To find the biaxial strain in the (0001) plane for which the maximum zone-centre phonon frequency without LO shift of AlInCu2O4 (P-3m1) equals 759.48 cm⁻¹ within 0.50 cm⁻¹, we run a series of PBEsol calculations in GPAW 26.7.0. Runs can be carried out at -2.4, -1.6, -0.8 and 0 % but not in between or beyond these settings.

We start at 0 %, which gives 749.87 cm⁻¹.

Next came -1.6 %, which gave 755.89 cm⁻¹. It was chosen because the first run, made at the outermost setting, had produced a value that was too low, leaving only the settings on one side.

A linear estimate from the last two results puts the target near -2.55 %. We therefore run at -2.4 %, the closest available setting, and obtain 759.16 cm⁻¹.

With the result inside the tolerance around the target of 759.48 cm⁻¹, the search is complete.

All runs mentioned above appear in the table below, arranged in the order in which they were performed.

| strain (%) | max. phonon at Γ, no LO shift (cm⁻¹) |
|---|---|
| 0 | 749.87 |
| -1.6 | 755.89 |
| -2.4 | 759.16 |